Selection of a crystal by formation energy from crystals that contain nickel

We sought, among 15 crystals that contain nickel, a crystal with a formation energy of -0.1021 eV/atom to within 0.0200 eV/atom. Candidates were calculated one after another with SevenNet-0 using SevenNet.

The following table gives the known mean atomic mass of each candidate.

| candidate | mean atomic mass (u) |
|---|---|
| Co3Ni3Ru (R3m) | 64.8 |
| NiRu3Si8 (Pm-3m) | 48.9 |
| TiNi (CsCl type) | 53.3 |
| Ni2PdIrGe4 (Pm) | 88.3 |
| NiGe (CsCl type) | 65.7 |
| Ni3PdSi2Ge2 (Pm) | 60.5 |
| FeNiPdPt (Pmmm) | 104.0 |
| ZnAl3FeNi3 (P4mm) | 47.3 |
| Fe2Co3Ni6Pt (Pm) | 69.6 |
| MnCoNiPt (Pmm2) | 91.9 |
| Mn3Ni2PtSb3 (P3m1) | 93.6 |
| NiPtAsI (P3m1) | 113.9 |
| NiCu7Ag2Pt2 (Pmmm) | 92.5 |
| SrCaNi8Sn4 (I422) | 76.6 |
| Ni6Pt2Si7Ge (Pm) | 63.2 |

Earlier results establish a tendency within crystals that contain nickel: those with a higher mean atomic mass mostly have a higher formation energy. The candidates were chosen with this in mind.

For NiRu3Si8, the first candidate, the calculation yields -0.3830 eV/atom. As the result falls short of the target, we turned to a crystal with a higher mean atomic mass, namely SrCaNi8Sn4 (76.6 u), which yields -0.3490 eV/atom. With the value below the target, the search moved to FeNiPdPt, a crystal with a higher mean atomic mass (104.0 u), which gives -0.1090 eV/atom. As this value matches the target within the tolerance, the search ends with this crystal, after three runs in total.